I search 8 crystals of space group P4/mmm for a maximum zone-centre phonon frequency without LO shift of 293.7 cm⁻¹ ± 8.0 cm⁻¹, calculating one candidate after another with r2SCAN in VASP 6.6.1.

I start from the volumes per atom of the candidates, which earlier calculations provide:

```
candidate  volume per atom (Å³)
CoIrSi4                   13.79
RbMg4As2P                 25.36
Al3Cu                     14.55
CdSnTe2                   29.99
Li2BrCl                   18.65
CdSnSe2                   24.93
CdSnS2                    22.21
MgRu                      15.25
```

Earlier results for crystals of space group P4/mmm show that those with a larger volume per atom mostly have a lower maximum zone-centre phonon frequency without LO shift. I use this to guide the choice.

I start with Li2BrCl, which gives 272.6 cm⁻¹.

That is too low, so I turn to a crystal with a smaller volume per atom: MgRu, at 15.25 Å³. It gives 295.9 cm⁻¹.

This is the crystal I was looking for, so the search ends here.